To find a volume per atom of 12.406 Å³, within 0.500 Å³, among 8 crystals with the rutile structure, we calculate the volume per atom of single candidates in turn, with PET-OMAD-S+D3(BJ) in UPET 0.3.1.

Each candidate's mean atomic mass is already available. The table below collects these values.

```
candidate  mean atomic mass (u)
SnO2                      50.24
HfO2                      70.16
MgF2                      20.77
GeO2                      34.88
TiO2                      26.62
SnSe2                     92.22
SiO2                      20.03
SnS2                      60.94
```

Among crystals with the rutile structure, a higher mean atomic mass has mostly gone together with a larger volume per atom in earlier results, and this guides our choice.

1. The first candidate is SnSe2, and its volume per atom comes out as 26.390 Å³.
2. The value lies above the target. Moving to a lower mean atomic mass, we calculate GeO2, whose mean atomic mass is 34.88 u, and get 9.299 Å³.
3. A linear estimate from the last two results points to a mean atomic mass of about 45.30 u. Of those left, SnO2 is nearest at 50.24 u. It gives 12.013 Å³.

That is close enough to the target of 12.406 Å³, so this crystal is our answer.